Which of 14 films with (010) faces has an ionisation energy of 7.3 eV, within 0.1 eV? We calculate the ionisation energy with PBEsol in VASP 6.6.1, one candidate at a time.

For each candidate, the band gap is available from earlier calculations:

```
candidate       crystal structure                     film  band gap (eV)
Sc4AlInN6(010)               C2/m                    9.4 Å            0.9
AlAsN2O(010)                   Cc                   11.6 Å            2.2
PdPtSe4(010)               P2_1/c                    5.9 Å            1.0
Sn2PbO3(010)               P2_1/m                    3.9 Å            1.6
MgSiN2(010)                Pna2_1                   16.2 Å            3.1
Li5AlO4(010)                 Pmmn                   12.8 Å            3.3
ZrHfO4(010)                    Pc                   15.7 Å            3.7
KSeCN(010)                   Pbcm                   16.7 Å            3.6
GaSbP2(010)                  Ima2                    9.6 Å            0.5
Ca2SnO4(010)                 Pbam                    9.7 Å            2.7
AlGaIn3P5(010)                 Cm                    8.1 Å            1.2
YScN2(010)                   C2/m                    9.9 Å            0.6
NaInI2(010)                     –  12 Å, Na at the surface            1.4
PbSnS2(010)                  Amm2                   10.3 Å            0.8
```

Among films with (010) faces, a larger band gap has mostly gone with a higher ionisation energy in earlier results. This guides which candidate to try next.

The search begins with PbSnS2(010), for which the ionisation energy is 4.8 eV.

Since the result is below the target, the next candidate should have a larger band gap. We choose KSeCN(010) (3.6 eV), which gives 5.6 eV.

The value is too low. ZrHfO4(010), whose band gap is larger at 3.7 eV, comes next and gives 7.3 eV.

This crystal meets the target within the tolerance, and no further candidates need to be checked.